### Which of the crystals of four elements has the minimum direct gap I want?

My aim was a crystal with a minimum direct gap of 1.0 eV, within 0.2 eV, chosen from 14 crystals of four elements. I calculated each candidate's minimum direct gap in turn with GLLB-SC in GPAW 26.7.0. Before these calculations, I had relaxed the crystal structures with PBEsol.

The mean atomic mass is already known for all candidates, as listed here:

| candidate | mean atomic mass (u) |
|---|---|
| MgCdHgTe3 (P3m1) | 120.02 |
| ZrZnAl2N4 (Pm) | 33.32 |
| GeSnTeS (R3m) | 87.75 |
| Ba2ZrSnO6 (P4/mmm) | 58.06 |
| Cs2NaInCl6 (Fm-3m) | 61.63 |
| Cd3HgSeS3 (Pm) | 89.12 |
| BaCaTi2O6 (Fm-3m) | 36.91 |
| BaCaTi2O6 (Amm2) | 36.91 |
| Sc2TiSiO7 (Cm) | 25.26 |
| AlGaCdTe4 (I-4) | 102.79 |
| Si3Ge2SnN8 (C2/m) | 32.88 |
| Zr2SiGeO8 (P-4m2) | 34.26 |
| MgZnHgTe3 (Imm2) | 112.18 |
| Zn5HgTe5S (Cm) | 99.80 |

For crystals of four elements, earlier results show a clear tendency: a higher mean atomic mass mostly comes with a smaller minimum direct gap. I let this guide the choice.

I started with Sc2TiSiO7, which gives 6.8 eV.

The result is above the target, so I picked AlGaCdTe4, whose mean atomic mass is higher at 102.79 u. It gives 2.4 eV.

Since the value is too high, I chose MgCdHgTe3, with a mean atomic mass of 120.02 u, which is higher. The result is 0.9 eV.

So this is the crystal the search was meant to find.